For Rb4VS4 (P-43m), I want to know at which biaxial strain in the (110) plane the volume per atom equals 33.9 Å³ to within 0.1 Å³. I run VASP 6.6.1 with PBE at a series of settings to find out. My runs are restricted to -2, -1, 0, +1 and +2 %.

My first calculation was at 0 %. The result is 33.5 Å³. The value so far was too low. Since stretching a crystal usually gives it more volume, I moved to +1 %, on the side this points to, and obtained 33.9 Å³. That is close enough to the target of 33.9 Å³, and the search ends here.